The aim is to find, among 12 point defects in crystals that contain nitrogen, one with a change in volume per atom of 2.50 %, within 0.40 %. Candidates are calculated one by one with rev-vdW-DF2 in CP2K. The table lists the distance to the site's neighbours of every candidate, taken from earlier calculations.

| candidate | crystal structure | defect | mean distance to neighbours (Å) |
|---|---|---|---|
| YSc2AlN4 | C2/m | 12.5% Zr, +1% biaxial strain in the (100) plane | 2.27 |
| Ta2NbN3 | P-6 | 25% Bi | 2.43 |
| Lu3Sc2N5 | R-3m | 20% O | 2.38 |
| HfTi2N3 | Immm | 16.7% P | 2.42 |
| HfTi3N2 | Amm2 | 8.33% Sn | 2.41 |
| TaVN2 | P-6 | 11.1% Sb | 2.34 |
| NbWCN | P3m1 | 25% Ta | 2.23 |
| ZrAlMoN3 | I4mm | 16.7% S | 2.33 |
| TaNb3N4 | P-6m2 | W-doped, cell of 32 atoms | 2.19 |
| Al2PN | R3m | O-doped, cell of 28 atoms | 2.17 |
| Al2Ga4PN5 | P3m1 | 5% O | 2.03 |
| HfTi4CN4 | R3m | 8.33% Se | 2.47 |

For point defects in crystals that contain nitrogen, previous results link a larger distance to the site's neighbours to a larger change in volume per atom in most cases, which informs the next choice. For HfTi4CN4 with 8.33% Se, the first candidate, the change in volume per atom comes out as 5.42 %. The result exceeds the target. Next is a crystal with a smaller distance to the site's neighbours, Lu3Sc2N5 with 20% O (2.38 Å), which gives −0.50 %. Linear estimate: distance to the site's neighbours about 2.43 Å. Nearest remaining candidate: Ta2NbN3 with 25% Bi, at 2.43 Å. Result: 5.88 %. A linear estimate from the last two results gives a distance to the site's neighbours of about 2.40 Å. The closest remaining candidate is HfTi3N2 with 8.33% Sn (2.41 Å), which yields 2.79 %. This is the crystal that was looked for, after four runs.